**Search over the thickness of a film with (100) faces for a target mean nearest-neighbour distance of SiO2 (rutile)**

Using PET-MAD-S 1.6 in UPET 0.3.1, we searched for the thickness of a film with (100) faces at which the mean nearest-neighbour distance of SiO2 (rutile) came to 1.737 Å, within 0.002 Å. Calculations could be done only for the settings 4.2, 8.5, 12.7 and 16.9 Å, and no values between or beyond these were available.

At 16.9 Å, the first calculation gave 1.743 Å. Since the first run had been at the end of the available settings and its value was too high, the remaining candidates all lay on one side. Running 8.5 Å next gave 1.727 Å. Because the target lay between the values at 8.5 Å and 16.9 Å, the next run was placed at 12.7 Å, in between, and it gave 1.738 Å. This result was close enough to the target of 1.737 Å, and the search was stopped after three runs.